An effective hole mass of 0.27 mₑ, within 0.01 mₑ, is looked for among 11 crystals that contain aluminium. Candidates are calculated singly with PBE+D3 in CP2K. For reference, minimum direct gap is listed below for all candidates, taken from calculations made earlier.

| candidate | minimum direct gap (eV) |
|---|---|
| GaAlP2 (P-4m2) | 1.7 |
| Al3SbAsP (P3m1) | 0.6 |
| GaAlAs2 (P-4m2) | 0.9 |
| Al2GaAs2P (Cm) | 1.7 |
| Al4As3P (R3m) | 2.0 |
| Al4Sb3P (Pmm2) | 0.7 |
| Al3InP4 (P-43m) | 1.8 |
| AlCl3 (C2/m) | 5.1 |
| NaAlS2 (I4_1/amd) | 2.4 |
| GaAlSb2 (P-4m2) | 0.5 |
| AlGa2As2P (I-4m2) | 1.2 |

The candidates were chosen with the help of a trend seen in earlier results for crystals that contain aluminium: where the minimum direct gap is larger, the effective hole mass is mostly larger as well.

The first candidate is AlGa2As2P, for which 0.16 mₑ is obtained. Too low a value is found, so the search moves to a larger minimum direct gap. For GaAlP2, with 1.7 eV, 0.27 mₑ is obtained. The target of 0.27 mₑ is met within the tolerance, so this crystal is the one that was looked for.